## A crystal with the wanted minimum optical phonon frequency among crystals of space group P3m1

Which of these 9 crystals of space group P3m1 has a minimum optical phonon frequency of 120.0 cm⁻¹, within 3.0 cm⁻¹? The minimum optical phonon frequency is calculated with r2SCAN in VASP, one candidate at a time. Earlier calculations give the volume per atom of each candidate, listed below.

| candidate | volume per atom (Å³) |
|---|---|
| MoSi3C4 | 10.939 |
| TaGe2B | 17.122 |
| Al3As2P | 22.048 |
| ZrSiC2 | 13.366 |
| Ga3SbAs2 | 24.780 |
| In2SbAs | 31.819 |
| AlCuAg | 14.764 |
| Ga2SbN | 18.920 |
| InB3N4 | 7.984 |

In earlier results for crystals of space group P3m1, the ones with a larger volume per atom have mostly had a lower minimum optical phonon frequency. We use this to pick the next candidate.

The first candidate is Ga2SbN, with a minimum optical phonon frequency of 59.9 cm⁻¹. Too low. We move to a smaller volume per atom and try InB3N4 (7.984 Å³), which gives 119.5 cm⁻¹. That matches the target of 120.0 cm⁻¹, so the search ends here.